The question here is which thickness of a film with (11-20) faces gives LiCuBrCl (P3m1) a band gap of 2.269 eV, within 0.030 eV. We calculate the band gap with PBEsol, using GPAW. For this question, the available settings are 3.9, 7.8, 11.6 and 15.5 Å, and we cannot compute any values in between.

The first run, at 3.9 Å, gives 2.520 eV. I start at one end of the range, and the result is too high. This leaves settings on one side only. With 11.6 Å, the value becomes 2.289 eV. Since the value is within the tolerance, the search ends.